For RhIrO4 (Cmmm), the pressure is sought at which the change in volume per atom equals -2.67 % to within 0.20 %. Each run uses PBEsol in the unnamed plane-wave code. The available settings are limited to 4, 8, 12 and 16 GPa.

We start at 4 GPa, which gives -1.41 %. Settings on only one side remain after the first run, at an extreme setting, returned a value that is too high. Running 12 GPa next gives -3.92 %. A straight line through the last two runs reaches the target at about 8.0 GPa. The nearest available setting is 8 GPa, which gives -2.71 %. This run is within the tolerance, and the search concludes after three runs.